## The biaxial strain in the (100) plane at which HfNb7C2N6 (Pmm2) reaches a set mean nearest-neighbour distance

At which biaxial strain in the (100) plane does the mean nearest-neighbour distance of HfNb7C2N6 (Pmm2) come to 2.187 Å, within 0.004 Å? The search answers this with r2SCAN calculations in VASP. Calculations are available only at -3.6, -2.4, -1.2 and 0 %.

The starting point is -2.4 %. There the value is 2.161 Å. A result that is too low calls for a change of setting. The change is chosen because stretching a crystal usually moves its atoms apart. 0 % is taken next. It yields 2.207 Å. A linear estimate gives about -1.0 %. The run is made at -1.2 %, as close as the settings allow. The result is 2.186 Å. This value is close enough to the target. The search is complete.

All runs are collected in the following table. They appear in the order in which they were carried out.

| strain (%) | mean nearest-neighbour distance (Å) |
|---|---|
| -2.4 | 2.161 |
| 0 | 2.207 |
| -1.2 | 2.186 |